The question addressed here is the strain along [001] under uniaxial stress needed for the mean nearest-neighbour distance of SiO2 (rutile) to reach 1.743 Å within 0.001 Å. It is answered by non-SCC DFTB calculations run in DFTB+ 25.1. Calculations are available only at -3, -2, -1 and 0 %.

The search starts at 0 %, where the result is 1.754 Å. So far the value is too high. It is known that stretching a crystal usually moves its atoms apart. The next run accordingly used -1 % and obtained 1.746 Å. The last step went in the right direction but not far enough, so the next run is made further on, at -3 %. It gives 1.731 Å. The target lies between the results at -3 % and -1 %, so the next run is made at -2 %, which lies between them. It gives 1.739 Å. Between -2 % and -1 % no further setting is available, and neither of their results lies within the tolerance of the target value. The target, 1.743 Å, would be reached at about -1.4 % on a straight line between them. The closest result is that of -1 %, 1.746 Å.

All runs described in this section are collected in the following table, in the order in which they were performed.

```
strain (%)  mean nearest-neighbour distance (Å)
0                                         1.754
-1                                        1.746
-3                                        1.731
-2                                        1.739
```